For TiO2 (I4_1/amd), find the biaxial strain in the (001) plane that gives a band gap of 3.535 eV, within 0.020 eV. Method HSE06, program VASP. Relaxation of the structures was done earlier, with PBEsol. Settings other than -1.6, -0.8, 0, +0.8 and +1.6 % cannot be run.

At +0.8 % the result is 3.481 eV. The result is too low. To find the direction, a run at +1.6 % follows: 3.405 eV. A straight line through the last two runs reaches the target near +0.23 %. The nearest available setting is 0 %, which gives 3.566 eV. No match. The target of 3.535 eV sits between the results for the adjacent settings 0 % and +0.8 %, both outside tolerance. 0 % is closest with 3.566 eV. A straight line between the two results meets the target at roughly +0.29 %.